Solving for the biaxial strain in the (001) plane at which In2Ag2Te3Se (C2) reaches a target mean nearest-neighbour distance

Task: find the biaxial strain in the (001) plane that brings the mean nearest-neighbour distance of In2Ag2Te3Se (C2) to 2.649 Å. The result may deviate by 0.002 Å. We compute with PBEsol in GPAW 26.7.0. Only the following settings can be computed: -2.4, -1.2, 0, +1.2 and +2.4 %.

First run: at 0 %, the value is 2.666 Å. The value so far is too high. We know that stretching a crystal usually moves its atoms apart. The next setting is therefore −2.4 %. It gives 2.648 Å. The result is close enough to 2.649 Å. No further run is needed.